**Searching crystals that contain chlorine for a chosen band gap**

The task is to find which of 11 crystals that contain chlorine comes to a band gap of 2.1 eV, allowing 0.2 eV. The candidates are calculated with r2SCAN in VASP 6.6.1, one at a time.

The following table shows the formation energy of the candidates, which is known from earlier calculations.

```
candidate   structure  formation energy (eV/atom)
KICl2            R-3m                      -1.249
Mg2CuCl2O2     I4/mmm                      -1.643
Cs2TiPCl        P-6m2                      -0.982
NaAsNCl           R3m                      -0.401
RbKNaInCl6      F-43m                      -1.895
RbTlCl3         Fm-3m                      -1.483
Cd2PCl           P3m1                      -0.482
LaB2ClO4          P-1                      -2.989
BaNa2NCl       P4/mmm                      -0.868
CsNaCl2          Cmcm                      -2.147
LiTlCl3         Fm-3m                      -1.056
```

Earlier results for crystals that contain chlorine show that those with a higher formation energy mostly have a lower value of the band gap. This was used to guide the choice of candidates.

The first candidate is CsNaCl2, and its band gap comes out as 5.5 eV. The result lies above the target, so BaNa2NCl is tried next, as its formation energy is higher (-0.868 eV/atom). It gives 0.0 eV. A straight line through the two latest results points to a formation energy near -1.356 eV/atom. The remaining candidate closest to this is KICl2 (-1.249 eV/atom). The calculation yields 2.4 eV. The last two results give a straight line. The target lies at a formation energy of about -1.201 eV/atom. Of the candidates left, LiTlCl3 is closest (-1.056 eV/atom). It gives 1.1 eV. At this point the search has to end. The results so far, read together with the rule we followed, point to a formation energy somewhere between -1.249 eV/atom and -1.056 eV/atom, but there is no candidate left to try in that interval. Of the four runs, the one for KICl2 came nearest, giving 2.4 eV.